**WMo (Cmme): reaching a target Fermi velocity by varying the pressure**

For WMo (Cmme), we look for the pressure that brings the Fermi velocity to 7.432 ×10⁵ m/s, allowing a tolerance of 0.010 ×10⁵ m/s. Each run is a vdW-DF-cx calculation in SIESTA 5.4.2. Keep in mind that runs are possible at 0, 3, 6 and 12 GPa and at no other settings.

Our starting point is 0 GPa. There the result is 7.373 ×10⁵ m/s. Since the first run sat at an extreme setting and gave too low a value, only one direction is left to search. The next run used 3 GPa. It gave 7.433 ×10⁵ m/s. The result is within the tolerance of the target value, so no further runs are needed. In total the search took two runs. By interpolation between the runs, the exact value 7.432 ×10⁵ m/s corresponds to about 2.95 GPa.